**The share of In replaced by Al at which GaIn2Sb3 (Cc) attains a given volume per atom**

The share of In replaced by Al is sought at which GaIn2Sb3 (Cc) has a volume per atom of 29.6 Å³, within 0.2 Å³, using calculations with PET-OMAD-S in UPET. Calculations are available only at 0, 25, 50, 75 and 100 %.

At 25 %, the first run yields 31.5 Å³. The value is too high, but one run cannot show the direction. A second run at 50 % gives 30.6 Å³.

A straight line through the last two runs reaches the target at about 78 %. The nearest available setting, 75 %, gives 29.7 Å³. The search thus ends after three runs, the target of 29.6 Å³ being met within the tolerance.

All runs are collected in the table below, in chronological order.

```
share replaced (%)	volume per atom (Å³)
25	31.5
50	30.6
75	29.7
```